Which of 14 crystals of space group P4/mmm has a mean nearest-neighbour distance of 2.5625 Å, within 0.0400 Å? We calculate the mean nearest-neighbour distance one candidate at a time with PET-MAD-S 1.6+D3(BJ) in UPET 0.3.1.

The table below lists the mean atomic mass of each candidate, which is already known:

```
candidate   mean atomic mass (u)
SrCa2SbN                   60.71
YScN2                      40.47
ScAl2F9                    22.49
Na4SeS                     33.83
NaLiCl2                    25.21
LiSbS2                     48.21
Al2InF9                    28.31
Cs2CaH2Cl2                 54.12
SrCa2PN                    42.55
NaLiH2                      7.99
Cs2AgSbCl6                 70.81
CsPbBrCl2                  98.18
SrCa2AsN                   51.34
Cs2CdCl2F2                 69.59
```

Among crystals of space group P4/mmm, a higher mean atomic mass has mostly gone with a larger mean nearest-neighbour distance in earlier results, and the search uses this as a guide.

First, LiSbS2: the result is 2.6196 Å.

This is too high, so the next candidate has a lower mean atomic mass: SrCa2PN, with 42.55 u. It gives 2.5701 Å.

This is within the tolerance, so this crystal is the one sought.